## A crystal with a target in-plane Young's modulus from a set of single layers

Which of 12 single layers has an in-plane Young's modulus of 48.7 N/m within 3.0 N/m is determined by PET-MAD-S 1.6 calculations in UPET, one candidate at a time.

From earlier calculations, the candidates have the following mean nearest-neighbour distances.

| candidate | mean nearest-neighbour distance (Å) |
|---|---|
| GeSnTe4 | 2.87 |
| TiSeS | 2.46 |
| AlInSeS | 2.49 |
| TiTe2 | 2.78 |
| Re2SeS3 | 2.40 |
| WSe2 | 2.54 |
| SrSnI2F2 | 2.79 |
| MoTe2 | 2.73 |
| Mo2SeS3 | 2.43 |
| WMoS4 | 2.41 |
| BAs | 1.94 |
| GaInTeSe | 2.64 |

The choice is guided by earlier results for single layers: where the mean nearest-neighbour distance is larger, the in-plane Young's modulus is mostly lower.

1. We start with AlInSeS, which gives 65.7 N/m.
2. Since the value exceeds the target, GaInTeSe follows, with a larger mean nearest-neighbour distance (2.64 Å) and a result of 52.3 N/m.
3. The last two results, joined by a straight line, point to a mean nearest-neighbour distance of about 2.68 Å. The nearest candidate left is MoTe2 (2.73 Å), which gives 85.9 N/m.
4. Against the rule of thumb, MoTe2 moved the result away from the target. The mean nearest-neighbour distance is not all that counts, and the search goes on. To lower the result, GeSnTe4 is chosen for its larger mean nearest-neighbour distance of 2.87 Å. It gives 23.6 N/m.
5. By a straight line through the two latest results, the target lies near a mean nearest-neighbour distance of 2.81 Å. SrSnI2F2, at 2.79 Å, is nearest and gives 47.6 N/m.

This lies within tolerance, so this crystal is the one sought.